**Worked example: which of the crystals that contain carbon has the wanted density**

We are given 11 crystals that contain carbon. We look for one whose density equals 3.9 g/cm³ to within 0.4 g/cm³. Each candidate is calculated separately with PET-OMat-S in UPET. The table below gives the known mean atomic mass of every candidate.

| candidate | mean atomic mass (u) |
|---|---|
| Hf2W2CN3 (P-6m2) | 97.3 |
| In2Co3Ni3C2 (P-4m2) | 60.7 |
| HfTa4C5 (R-3m) | 96.2 |
| Hf2TiCN2 (Imm2) | 74.1 |
| Ge7C (Cm) | 65.1 |
| Ta2Nb2CN2 (I-4m2) | 84.0 |
| Si6GeC7 (I-4m2) | 23.2 |
| SnC (Pmma) | 65.4 |
| SrCO3 (Pnma) | 29.5 |
| Ta2MoC3 (P-3m1) | 82.3 |
| YNbC2 (R-3m) | 51.5 |

Among crystals that contain carbon, a higher mean atomic mass mostly goes with a higher density. This is known from earlier results. It helps us choose the next candidate.

Step 1: calculate Hf2TiCN2. The result is 10.9 g/cm³. We are above the target. We therefore move to a lower mean atomic mass. The candidate SrCO3 has 29.5 u and gives 3.6 g/cm³. The result agrees with the target 3.9 g/cm³ within the tolerance. The search ends with this crystal after two runs.